Which of the 9 crystals that contain lithium reaches an elastic constant C11 of 352.64 GPa, within 4.00 GPa? We answer this by calculating candidates one at a time with vdW-DF-C09 in SIESTA 5.4.2.

Earlier calculations already give the mean nearest-neighbour distance for every candidate. These values are collected here.

```json
[
  {"candidate": "Li3As (Fm-3m)", "mean nearest-neighbour distance (Å)": 2.66},
  {"candidate": "LiZnN (half-Heusler)", "mean nearest-neighbour distance (Å)": 2.11},
  {"candidate": "LiZnP (half-Heusler)", "mean nearest-neighbour distance (Å)": 2.47},
  {"candidate": "LiGaGe (half-Heusler)", "mean nearest-neighbour distance (Å)": 2.60},
  {"candidate": "Li2Se (antifluorite)", "mean nearest-neighbour distance (Å)": 2.60},
  {"candidate": "Li3Bi (Fm-3m)", "mean nearest-neighbour distance (Å)": 2.91},
  {"candidate": "Li3Sb (Fm-3m)", "mean nearest-neighbour distance (Å)": 2.84},
  {"candidate": "LiMg2Ga (Heusler)", "mean nearest-neighbour distance (Å)": 2.88},
  {"candidate": "LiMg2Zn (Heusler)", "mean nearest-neighbour distance (Å)": 2.84}
]
```

We let earlier results guide the search. For crystals that contain lithium, those with a larger mean nearest-neighbour distance have mostly shown a lower elastic constant C11. For the first candidate, Li3Sb, the result is 49.61 GPa. This falls short of the target. A candidate with a smaller mean nearest-neighbour distance is needed, and LiZnP, with a mean nearest-neighbour distance of 2.47 Å, gives 138.11 GPa. The result is below the target, which points to a crystal with a smaller mean nearest-neighbour distance. Next is LiZnN (2.11 Å), giving 355.04 GPa. The result lies close enough to 352.64 GPa, which makes this crystal the one we wanted. The search ended after three runs.